### The volume per atom as a criterion for choosing among crystals of space group Cm

This section searches 9 crystals of space group Cm for a volume per atom of 13.2 Å³, with a tolerance of 0.8 Å³. The calculations use PET-OMAD-S+D3(BJ) in UPET and proceed candidate by candidate.

We know the mean atomic mass of all candidates beforehand. It is given in the table.

```
candidate    mean atomic mass (u)
Bi3SbTe6                      151
Mg2Cd2Te3Se                    92
InB4As2N3                      35
KYCd2Cl8                       53
GaIn4Sb2As3                   100
Si5PbC6                        35
InAlN2                         42
YAl4GaN6                       29
ScInBN3                        35
```

The choice is guided by a trend seen in earlier results for crystals of space group Cm. In these, the volume per atom is mostly larger where the mean atomic mass is higher.

For ScInBN3, the first candidate, the calculation yields 11.1 Å³.

Too low a result points to a crystal with a higher mean atomic mass. The choice is InAlN2, with 42 u. It yields 12.6 Å³.

The tolerance is satisfied. The search ends with this crystal.